Task: among 9 crystals of space group Pmm2, find one with an effective hole mass of 1.6 mₑ, within 0.1 mₑ. Each candidate is calculated in turn with PBEsol in SIESTA 5.4.2. The table below gives the band gap for each candidate. The values come from earlier calculations.

| candidate | band gap (eV) |
|---|---|
| YScAl2N4 | 0.71 |
| Ca2TaBiO6 | 1.55 |
| Zr4SeO7 | 1.15 |
| Al4In4Sb5As3 | 0.33 |
| AlGa3Sb4 | 0.39 |
| Zr2ZnPbS6 | 1.24 |
| Sc7GaN8 | 2.31 |
| CaZr2PbS6 | 0.55 |
| Sc6AlInN8 | 0.30 |

For crystals of space group Pmm2, those with a larger band gap mostly have a larger effective hole mass. This guides the choice.

We begin with Zr2ZnPbS6 and get 0.7 mₑ.

That is too low. So a crystal with a larger band gap is next: Sc7GaN8, with 2.31 eV. It gives 2.2 mₑ.

This is too high, so we need a smaller band gap. Ca2TaBiO6 has 1.55 eV. Its result is 1.1 mₑ.

Step back over the results. The rule and the values so far bound the band gap from 1.55 eV to 2.31 eV. No untried candidate fits inside these bounds. Best value reached: 1.1 mₑ, for Ca2TaBiO6. Runs made in total: three runs.